### Identifying a candidate with the required entropy at 298 K among crystals that contain platinum

Using UPET 0.3.1 with PET-OMAD-S, the entropy at 298 K is calculated for candidates from 10 crystals that contain platinum, one at a time, until one reaches 46.23 J/(K·mol of atoms) within 0.60 J/(K·mol of atoms).

The search is guided by the mean atomic mass, which is already known for all candidates:

| candidate | structure | mean atomic mass (u) |
|---|---|---|
| MgPtSb | half-Heusler | 114 |
| Cu3Pt | Cu3Au type | 96 |
| Ni3PtSi8 | Pm-3m | 50 |
| Ag3Pt | Cu3Au type | 130 |
| ZnPt6Sn | Fm-3m | 169 |
| Al2Pt | antifluorite | 83 |
| Pt3Pb | Cu3Au type | 198 |
| Al3Pt5 | Cmmm | 132 |
| Al4Ni3Pt | Im-3m | 60 |
| Au3Pt | Cu3Au type | 196 |

For crystals that contain platinum, previous results indicate that the entropy at 298 K is mostly higher where the mean atomic mass is higher, and the search makes use of this.

1. First to be calculated is ZnPt6Sn, with an entropy at 298 K of 40.64 J/(K·mol of atoms).
2. With the value below the target, a candidate with a higher mean atomic mass is needed, and Pt3Pb (198 u) gives 46.27 J/(K·mol of atoms).

That matches the target of 46.23 J/(K·mol of atoms) to within tolerance, so this crystal is the one sought, found after two runs.